Calculations with r2SCAN+D3(BJ) in the unnamed plane-wave code search 12 crystals of three elements for an electronic permittivity of 5.49, within 0.20. One candidate is calculated at a time. Earlier calculations provide the minimum direct gap of all candidates. They are collected in the table below.

| candidate | structure | minimum direct gap (eV) |
|---|---|---|
| LuNbO4 | I4_1/a | 4.3 |
| MgAl2O4 | spinel | 6.3 |
| Zr3HfO8 | P-42m | 4.8 |
| BeIBr | Ima2 | 5.0 |
| AlCuS2 | I-42d | 2.3 |
| ZrHf2S6 | P-3m1 | 1.8 |
| AlAgO2 | P6_3/mmc | 3.1 |
| GaCuO2 | P6_3/mmc | 2.3 |
| HfSiS4 | I4_1/amd | 2.2 |
| PaYO4 | I4_1/amd | 3.4 |
| HfSiO4 | I4_1/amd | 6.4 |
| SrClF | P4/nmm | 6.5 |

Earlier results for crystals of three elements suggest a rule. A larger minimum direct gap mostly comes with a lower electronic permittivity. Candidates were chosen with this in mind.

The first candidate is BeIBr. Its electronic permittivity is 3.25. This is too low. A crystal with a smaller minimum direct gap is next. This is AlCuS2, with a minimum direct gap of 2.3 eV. It gives 6.02. A straight line through the last two results puts the target at a minimum direct gap of about 2.8 eV. Of the remaining candidates, AlAgO2 comes nearest, with 3.1 eV. It gives 5.32. This crystal is therefore the one sought.